On the biaxial strain in the (001) plane required for a given density in Se2S (C2)

Using Quantum ESPRESSO and PBE+D3(BJ), a series of runs was performed on Se2S (C2) to locate the biaxial strain in the (001) plane at which its density equals 4.491 g/cm³ within 0.010 g/cm³. Results can be obtained at -3, -2, -1 and 0 %, but not at intermediate or further settings.

The first run, at 0 %, gives 4.420 g/cm³. So far the value is too low. It is known that stretching a crystal usually lowers its density. The search therefore continues with −2 %, and the result is 4.557 g/cm³. Fitting a straight line to the two most recent points suggests about −1.0 %. The closest setting that can be used is −1 %, where the result is 4.488 g/cm³. The tolerance is satisfied with this run, which concludes the search after three runs.

The runs described above are listed below in the order in which they were carried out.

```
strain (%)  density (g/cm³)
0                     4.420
−2                    4.557
−1                    4.488
```